Tuning of Cd3Se2S (R3) toward a target density by means of the biaxial strain in the (0001) plane

Runs at different values of the biaxial strain in the (0001) plane were performed with PBEsol in VASP 6.6.1 in order to bring the density of Cd3Se2S (R3) to 5.34 g/cm³, within 0.01 g/cm³. Only the settings 0, +1, +2 and +3 % could be sampled in the runs.

The first calculation, at 0 %, gives 5.39 g/cm³.

Because stretching a crystal usually lowers its density, and the current value is too high, the search was moved to +1 %. There, 5.34 g/cm³ was obtained. The target value, 5.34 g/cm³, is thus reached within the tolerance, and the search was stopped.